Screening crystals that contain lead for a specified volume per atom

Out of 12 crystals that contain lead, the search looks for one with a volume per atom of 14.39 Å³ ± 0.70 Å³. Each candidate is calculated in turn with WC in GPAW 26.7.0. Listed below is the mean atomic mass of each candidate, which is known beforehand.

```
candidate             mean atomic mass (u)
BaPbBi2 (P4/mmm)                    190.62
PbCl2 (rutile)                       92.70
Ti2SnPbO6 (I4mm)                     51.76
SrCu4PbO4 (I-4m2)                    61.30
OsPbAsP (P3m1)                      125.83
PbF3 (Fm-3m)                         66.05
SiPbS3 (R3c)                         66.29
GePbP2 (I-42d)                       85.44
PbTe (CsCl type)                    167.40
Mg2Pb (antifluorite)                 85.27
PbSnS2 (R-3m)                        97.51
SnPbTe2 (P4/mmm)                    145.28
```

For crystals that contain lead, earlier results indicate that mean atomic mass and volume per atom mostly rise together. Candidates with a higher mean atomic mass are therefore expected to have a larger volume per atom.

The first candidate is Ti2SnPbO6, with a volume per atom of 12.97 Å³. Too low, so the search moves to a higher mean atomic mass. PbF3, with 66.05 u, gives 22.31 Å³. A straight line through the last two results puts the target at a mean atomic mass of about 53.93 u. Of the remaining candidates, SrCu4PbO4 comes nearest (61.30 u) and gives 14.50 Å³. The result is close enough to 14.39 Å³, so this is the crystal that was looked for. The search took three runs.